This part asks at which pressure the lattice parameter a of YIn3 (Cu3Au type) comes to 4.46 Å, with a tolerance of 0.01 Å. To answer this, calculations were run with r2SCAN in the unnamed code. Only a fixed set of settings is available for the runs, namely 0, 2, 4, 6 and 8 GPa.

Starting at 0 GPa, the calculated value is 4.62 Å. Because pressure usually shortens the lattice parameters, and the value at this point is too high, it makes sense to move to 2 GPa. This run gave 4.57 Å. The last two results suggest, using a straight line, that the target lies at about 6.4 GPa. The run at 6 GPa, the nearest available setting, gives 4.49 Å. From the last two runs, a straight line would reach the target near 7.5 GPa. Since the nearest available setting is 8 GPa, the next run uses it and gives 4.46 Å. This result is close enough to the target of 4.46 Å, and the search stops after four runs.